Finding the biaxial strain in the (100) plane at which Lu2CoRhC2 (Pmmm) reaches a set density

Using PET-OMat-S in UPET, I search for the biaxial strain in the (100) plane that gives Lu2CoRhC2 (Pmmm) a density of 10.08 g/cm³, with a tolerance of 0.02 g/cm³. The available settings are -1.5, -0.75, 0, +0.75 and +1.5 %. I cannot run the calculation at any other value.

I start at 0 %, which gives 9.95 g/cm³. The value so far is too low. Since stretching a crystal usually lowers its density, I moved to -1.5 %, which gave 10.19 g/cm³. A linear estimate from the last two runs puts the target near -0.81 %, so I run at -0.75 %, the closest setting available. It gives 10.07 g/cm³. With that, the target is met and no further runs are needed.